I want to find the biaxial strain in the (0001) plane at which the band gap of SnSeS (P3m1) reaches 1.335 eV, within 0.008 eV, using G0W0@PBE calculations in VASP 6.6.1. The structures are not relaxed at this level. I took them from a PBE+D3(BJ) relaxation done beforehand. The settings open to me are -0.5, 0, +0.5 and +1 %, and nothing else.

The first run, at 0 %, gives 1.280 eV.

That is too low, and one run does not tell me which way to go, so I made a second run at -0.5 %. It gives 1.332 eV. This is within tolerance, so the search ends after two runs.